## Searching crystals that contain hafnium for a target longitudinal speed of sound

One at a time, 11 crystals that contain hafnium are calculated with PET-MAD-S 1.6 in UPET until one gives a longitudinal speed of sound of 6.43 km/s within 0.10 km/s.

The mean atomic mass of each candidate is already known and listed below.

| candidate | mean atomic mass (u) |
|---|---|
| HfC (rock salt) | 95.25 |
| Zr2HfAl2N5 (R-3m) | 48.49 |
| HfTa2WC4 (R3m) | 96.53 |
| Zr2Hf2AsC3 (R-3m) | 81.30 |
| Hf3TaSiC (Aem2) | 126.09 |
| HfTa2Si6 (C222) | 78.77 |
| ZrHfCN (P-6m2) | 73.93 |
| Hf3Nb5C5N3 (Amm2) | 68.88 |
| Hf3Si3N8 (R-3m) | 52.27 |
| Hf2Rh (I4/mcm) | 153.30 |
| Zr2Hf2PC3 (R-3m) | 75.80 |

Within crystals that contain hafnium, previous results link a higher mean atomic mass mostly to a lower longitudinal speed of sound. The next candidate is chosen with this in mind.

We begin with Hf2Rh, obtaining 3.56 km/s. Since the value is too low, ZrHfCN is tried next, having a lower mean atomic mass of 73.93 u. It yields 6.36 km/s. With this, the crystal sought is found after two runs.